The task is to find, among 12 crystals that contain phosphorus, one whose bulk modulus is 74.2 GPa, within 1.0 GPa. Candidates are calculated one after another with LDA in CP2K 2026.2. For each candidate, the formation energy from earlier calculations is listed here.

| candidate | formation energy (eV/atom) |
|---|---|
| In2PBr (R3m) | -0.284 |
| GaIn2As2P (Cm) | -0.250 |
| GaIn2AsP2 (I-4m2) | -0.250 |
| Ga4SbAsP2 (P-42m) | -0.283 |
| In3SbAsP (P3m1) | -0.141 |
| Ga3InP4 (P-43m) | -0.355 |
| In4Sb3P (P-43m) | -0.108 |
| In2SbP (P4/mmm) | 0.069 |
| ScAlP2 (P3m1) | -0.734 |
| Al4P3N (Amm2) | -0.699 |
| GaInSbP (Pmm2) | -0.150 |
| Al2InAs2P (I-4m2) | -0.419 |

The choice is guided by earlier results for crystals that contain phosphorus, where a higher formation energy mostly went along with a lower bulk modulus.

First up is In2SbP, which gives 70.8 GPa.

The result is below the target, which points to a crystal with a lower formation energy. For In3SbAsP, with a formation energy of -0.141 eV/atom, the value obtained is 56.7 GPa.

The rule of thumb fails for In3SbAsP, whose result moved away from the target. The formation energy alone does not settle it, so we keep going. Because the result is too low, Ga3InP4 is calculated next. Its formation energy of -0.355 eV/atom is lower, and it yields 84.3 GPa.

Drawing a straight line through the two latest results gives a formation energy of about -0.277 eV/atom. We take Ga4SbAsP2, at -0.283 eV/atom the closest of those left, and get 75.1 GPa.

At 75.1 GPa, the result for Ga4SbAsP2 meets the target of 74.2 GPa. In total we needed four runs.